A screen of crystals that contain magnesium for a chosen density

Using Quantum ESPRESSO 7.5 with PBEsol, we go through 13 crystals that contain magnesium, one at a time, to find a density of 4.90 g/cm³ within 0.08 g/cm³.

For every candidate, the mean atomic mass is already known and listed here.

| candidate | mean atomic mass (u) |
|---|---|
| BaMg2O3 (Immm) | 39 |
| MgTe (NiAs type) | 76 |
| Li3Mg5 (Im-3m) | 18 |
| SrMgO4 (I422) | 29 |
| MgNiO2 (P4/mmm) | 29 |
| Mg2Sn (antifluorite) | 56 |
| Mg4CdO5 (I-4m2) | 29 |
| MgZn3Hg2Te6 (Cm) | 116 |
| MgPbS2 (P4/mmm) | 74 |
| MgZnNF (P3m1) | 31 |
| Mg2VFeO6 (P4/mmm) | 25 |
| CaMg3O4 (Pm-3m) | 22 |
| MgZnCdS3 (C222_1) | 50 |

In earlier results for crystals that contain magnesium, mean atomic mass and density mostly rise together: a higher mean atomic mass tends to mean a higher density. We start with MgZnCdS3, whose density comes out as 3.74 g/cm³. Since the result is below the target, we pick a crystal with a higher mean atomic mass, namely MgTe (76 u). It gives 4.90 g/cm³. With this result within the tolerance, we have found our crystal after two runs in total.